### Biaxial strain in the (10-10) plane as a handle on the density of In2SbP (P3m1)

Let's find, for In2SbP (P3m1), the biaxial strain in the (10-10) plane at which the density is 5.45 g/cm³, allowing 0.01 g/cm³ either way. The calculations are done with PBEsol in GPAW 26.7.0. Here the choice is fixed in advance: a run is possible at -3.6, -2.4, -1.2 and 0 % and at no other setting.

The first run, at 0 %, gives 5.37 g/cm³. So far the result is too low. We know that stretching a crystal usually lowers its density. That points us to -2.4 %, which comes out at 5.52 g/cm³. From a linear estimate based on the last two runs, the target should be near -1.3 %, so the next run is at -1.2 %, the nearest available, giving 5.45 g/cm³. So we are within the tolerance of the target and can stop here.